Among 13 crystals that contain sodium, I am looking for one with a mean nearest-neighbour distance of 2.8973 Å, within 0.0400 Å. I calculate the mean nearest-neighbour distance one candidate at a time with PET-OMat-S in UPET 0.3.1.

For every candidate I already have the mean atomic mass, given in this table.

| candidate | structure | mean atomic mass (u) |
|---|---|---|
| Na4FeO3 | Cc | 24.5 |
| RbNa3 | Fm-3m | 38.6 |
| Na2Zn3GeAs4 | C222 | 61.4 |
| NaLiS2 | P6_3/mmc | 23.5 |
| NaZnO4 | P2/m | 25.4 |
| Na2BrCl | P4/mmm | 40.3 |
| Ba3NaN | P6_3/mmc | 89.8 |
| Na3LiS4 | P3m1 | 25.5 |
| Na2Al2SiSn | P4mm | 41.1 |
| NaGa4 | I4/mmm | 60.4 |
| Cs2NaInCl6 | Fm-3m | 61.6 |
| NaHf2SbO6 | I-42m | 59.8 |
| NaCuTe | P4/nmm | 71.4 |

Earlier results for crystals that contain sodium show that those with a higher mean atomic mass mostly have a larger mean nearest-neighbour distance, and I used this to guide my choice.

1. The first candidate is Na2Zn3GeAs4, with a mean nearest-neighbour distance of 2.7179 Å.
2. The value is too low. So the next pick is Cs2NaInCl6, whose mean atomic mass is higher, at 61.6 u. It gives 2.8317 Å.
3. The value is below the target. I therefore chose NaCuTe, with its higher mean atomic mass of 71.4 u, and got 2.8711 Å.

This is the crystal I was looking for, so the search ends after three runs.